## Finding the shear strain between [11-20] and [1-100] that gives La2SO2 (P-3m1) a target band gap

The aim of this search is to find the shear strain between [11-20] and [1-100] at which the band gap of La2SO2 (P-3m1) reaches 4.444 eV, within 0.006 eV. Each run is an HSE06@PBE calculation in GPAW 26.7.0. The crystal structures used here were relaxed beforehand with PBE. Only the settings 0, +2.25, +4.5 and +6.75 % can be computed.

At 0 %, the first calculation gives 4.458 eV.

Because the first run was made at an extreme setting and came out too high, every remaining choice lies on one side of it. The workflow therefore moves to +2.25 %, and this run returns 4.442 eV.

At +2.25 % the value is 4.442 eV, which is within the tolerance. The search is complete after two runs.

An interpolation between the runs puts the point of exactly 4.444 eV at about +1.97 %.